Among 13 aluminium-doped crystals that contain nitrogen, one with a change in volume per atom of -1.9 %, within 0.1 %, is sought. Calculations with PBEsol in VASP are run one candidate at a time.

For each candidate, earlier calculations provide the distance to the site's neighbours. These values are given in the table.

```json
[
  {"candidate": "Zr3Ge3N8", "crystal structure": "C2", "defect": "Al-doped, cell of 28 atoms", "mean distance to neighbours (Å)": 1.955},
  {"candidate": "Sc5InN6", "crystal structure": "P2/m", "defect": "Al-doped, cell of 24 atoms", "mean distance to neighbours (Å)": 2.166},
  {"candidate": "Y2ScInN4", "crystal structure": "R3m", "defect": "Al-doped, cell of 32 atoms", "mean distance to neighbours (Å)": 2.216},
  {"candidate": "Ga2PN", "crystal structure": "P3m1", "defect": "Al-doped, cell of 36 atoms", "mean distance to neighbours (Å)": 1.878},
  {"candidate": "YSc2N3", "crystal structure": "P-3m1", "defect": "Al-doped, cell of 24 atoms", "mean distance to neighbours (Å)": 2.211},
  {"candidate": "Si7Ge5N16", "crystal structure": "P1", "defect": "Al-doped, cell of 28 atoms", "mean distance to neighbours (Å)": 1.859},
  {"candidate": "Hf3N4", "crystal structure": "Fd-3m", "defect": "Al-doped, cell of 28 atoms", "mean distance to neighbours (Å)": 1.982},
  {"candidate": "Ga5In3N8", "crystal structure": "P3m1", "defect": "Al-doped, cell of 48 atoms", "mean distance to neighbours (Å)": 1.934},
  {"candidate": "ZnN2O6", "crystal structure": "Pa-3", "defect": "Al-doped, cell of 36 atoms", "mean distance to neighbours (Å)": 1.904},
  {"candidate": "Si3Sn3N8", "crystal structure": "C2", "defect": "Al-doped, cell of 28 atoms", "mean distance to neighbours (Å)": 1.931},
  {"candidate": "Sc2GaN3", "crystal structure": "P-3m1", "defect": "Al-doped, cell of 24 atoms", "mean distance to neighbours (Å)": 2.114},
  {"candidate": "Sc3InN4", "crystal structure": "P2/c", "defect": "Al-doped, cell of 32 atoms", "mean distance to neighbours (Å)": 2.187},
  {"candidate": "GaIn3N4", "crystal structure": "Pm", "defect": "Al-doped, cell of 32 atoms", "mean distance to neighbours (Å)": 1.939}
]
```

Earlier results for aluminium-doped crystals that contain nitrogen show a trend. Those with a larger distance to the site's neighbours mostly have a smaller change in volume per atom. We use this to guide the choice.

For Al-doped Sc2GaN3, the first candidate, the calculated change in volume per atom is -0.8 %.

This is too high, so the next candidate has a larger distance to the site's neighbours: Al-doped YSc2N3, with 2.211 Å. It gives -1.7 %.

Too high. A crystal with a larger distance to the site's neighbours is next. Al-doped Y2ScInN4 has 2.216 Å and gives -1.9 %.

This matches the target of -1.9 %. The search stops with this crystal.